There are 11 crystals that contain selenium to choose from. We want one whose band gap is 0.625 eV, to within 0.080 eV. The band gap is calculated for each candidate in turn, with VASP 6.6.1 at the HSE06 level. The geometries come from an earlier relaxation with r2SCAN.

Known values of mean atomic mass for the candidates:

```
candidate            mean atomic mass (u)
MgZn3Te2Se2 (C2)                       79
Sc2Sn2Se5 (Cm)                         80
PdPt3Te5Se3 (R3)                      131
Ag2HgSnSe2S2 (Fmm2)                    95
In3CuSb2Se2 (P-4m2)                   101
TaNbSe5 (P2/m)                         96
Pt2SeS (P4/mmm)                       125
Pb4TeSe3 (R-3m)                       149
Sc2GeTe2Se2 (I-4m2)                    82
Zn4Te3Se (I-42m)                       90
Mg4HfTiSe8 (P222_1)                    68
```

Among crystals that contain selenium, a higher mean atomic mass mostly goes with a smaller band gap. This comes from earlier results. It helps us pick the next candidate. For Sc2Sn2Se5, the first candidate, we get 1.172 eV. Since the value is too high, we look for a higher mean atomic mass. Ag2HgSnSe2S2 has 95 u. It gives 0.629 eV. The result is close enough to the target. So this crystal is the one we wanted.